## Looking for the right effective electron mass among crystals of space group R3m

Here the goal is an effective electron mass of 0.18 mₑ, to within 0.04 mₑ, and the candidates are 12 crystals of space group R3m. Using WC in SIESTA, we calculate them one at a time.

Earlier calculations already give the minimum direct gap of each candidate, as listed below.

\begin{tabular}{lr}
\hline
candidate & minimum direct gap (eV) \\
\hline
KNbO3 & 2.73 \\
ScInN2 & 1.39 \\
Zn3GaInO6 & 1.10 \\
Zn3CdHgS5 & 0.82 \\
RbClO3 & 4.61 \\
CsClO3 & 4.73 \\
ZnGaTlO4 & 0.43 \\
AlGa6As3P4 & 0.96 \\
Sc4In3N7 & 1.38 \\
SrHfO3 & 3.96 \\
KClO3 & 4.51 \\
BaTiO3 & 2.53 \\
\hline
\end{tabular}

The choice is guided by a pattern seen earlier in crystals of space group R3m. Those whose minimum direct gap is larger mostly have a larger effective electron mass.

We start with KNbO3, which comes out at 0.56 mₑ. The result is above the target, so we turn to a crystal with a smaller minimum direct gap, namely Sc4In3N7 (1.38 eV), which gives 0.48 mₑ. The value lies above the target. A crystal with a smaller minimum direct gap should help, so ZnGaTlO4 (0.43 eV) is next, giving 0.12 mₑ. The linear estimate from the last two results is a minimum direct gap of about 0.59 eV. That makes Zn3CdHgS5, with 0.82 eV, the nearest remaining match, and it gives 0.12 mₑ. Since the value falls short, we look for a larger minimum direct gap and choose Zn3GaInO6, with 1.10 eV. Its result is 0.18 mₑ. With this result, the search is over: this is the crystal we wanted, found after five runs.